We want the lattice parameter c of ZnCd2Pt (P4/mmm) to come to 5.6373 Å, within 0.0040 Å, by changing the share of Cd replaced by In. Calculations with PET-MAD-S 1.6 in UPET show when it does. Keep in mind that runs can be done at 0, 25, 50, 75 and 100 % and nowhere in between.

Start with 75 %: the result is 5.5797 Å. The result lies below the target. A second run at 50 % shows which way to go: it gives 5.6035 Å. A linear estimate from the last two runs points to about 14 %, so we run at 25 %, the closest setting, and get 5.6394 Å. The result is within the tolerance, so no more runs are needed. The search took three runs.